The question here is which biaxial strain in the (001) plane gives MnNi3 (Cu3Au type) a mean nearest-neighbour distance of 2.4628 Å, within 0.0030 Å. We calculate the mean nearest-neighbour distance with SevenNet-l3i5, using SevenNet 0.13.0. Our runs are limited to the settings -2.25, -1.5, -0.75 and 0 %.

The search starts at -0.75 %, where the result is 2.4991 Å. The current value is too high, and stretching a crystal usually moves its atoms apart. The next setting is therefore -1.5 %. It returns 2.4802 Å. From a linear estimate based on the last two runs, we expect the target near -2.19 %. We run at -2.25 %, the closest available setting, and obtain 2.4613 Å. Since the value is within the tolerance, the search ends.